## Searching crystals of three elements for a target estimated Vickers hardness

The estimated Vickers hardness should be 8.4 GPa, within 0.3 GPa. Candidates: 11 crystals of three elements, calculated in turn with r2SCAN+D3(BJ) in GPAW.

The candidates and their mean nearest-neighbour distances, as found in earlier calculations, are as follows.

```
candidate         mean nearest-neighbour distance (Å)
AlBP2 (R3m)                                    2.0788
GaBP2 (P-4m2)                                  2.1109
AlIn3Sb4 (Pmm2)                                2.7384
GaAlP2 (P-4m2)                                 2.3610
GaIn3P4 (Amm2)                                 2.4541
AlGa2As3 (I-4m2)                               2.4469
AlIn3As4 (Pmm2)                                2.5379
GaIn3Sb4 (Amm2)                                2.7313
AlGa2Sb3 (I-4m2)                               2.6434
AlBAs2 (R3m)                                   2.1774
AlGa2P3 (I-4m2)                                2.3609
```

The choice of candidates follows a trend seen earlier for crystals of three elements. Those with a larger mean nearest-neighbour distance mostly have a lower estimated Vickers hardness.

Run 1, AlBAs2: 9.9 GPa. To bring the value down, AlGa2P3 is chosen for its larger mean nearest-neighbour distance (2.3609 Å). Result: 8.3 GPa. This crystal meets the target within the tolerance. The search stops here.